At which share of Br replaced by Cl does the density of InBr (Cmcm) come to 4.8 g/cm³, within 0.1 g/cm³? Calculations with r2SCAN in VASP 6.6.1 answer this. The settings that can be run are 0, 25, 50, 75 and 100 %, and nothing in between.

A first calculation at 0 % yields 5.0 g/cm³.

Since the starting setting was an extreme one and its result came out too high, the search can only move in one direction. Trying 25 % gives 4.8 g/cm³.

Since this is within the tolerance, no further runs are needed. In total the search took two runs.